The aim is to find, among 10 films that contain cadmium, a crystal with an ionisation energy of 5.26 eV, accepted within 0.04 eV. Each candidate is calculated separately with PBE+D3, using GPAW 26.7.0. The crystal structures used here were relaxed beforehand with PBEsol. Before the search begins, the band gap of each candidate is taken from earlier calculations and listed in the table that follows.

| candidate | crystal structure | film | band gap (eV) |
|---|---|---|---|
| Cd3TeSeS(010) | Cm | 8.7 Å | 1.5 |
| Mg2ZnCdO4(11-20) | P3m1 | 6.6 Å | 1.8 |
| CdTe(110) | zinc blende | 9.2 Å | 1.5 |
| Cd2AsCl(11-20) | P3m1 | 4.4 Å | 1.8 |
| CdO(110) | zinc blende | 7.2 Å | 0.6 |
| Cd2SeS(110) | P4/mmm | 5.5 Å | 0.8 |
| Cd2SnTeSe2(11-20) | P-3m1 | 4.2 Å | 1.4 |
| Cd2H2BrClO2(11-20) | P3m1 | 9.2 Å | 2.7 |
| MgCdSe2(110) | I-42d | 12.7 Å | 1.9 |
| CdZnS2(11-20) | P3m1 | 7.9 Å | 2.2 |

Previous results for films that contain cadmium point to a common trend, in which candidates with a larger band gap mostly have a higher ionisation energy. This trend is used to pick the next candidate.

The first crystal to be calculated is Mg2ZnCdO4(11-20), and the result is 5.77 eV. The last result exceeds the target, so Cd2SnTeSe2(11-20) is calculated next, with a smaller band gap of 1.4 eV. It gives 5.25 eV. The search is complete after two runs, because this crystal matches the target within the tolerance.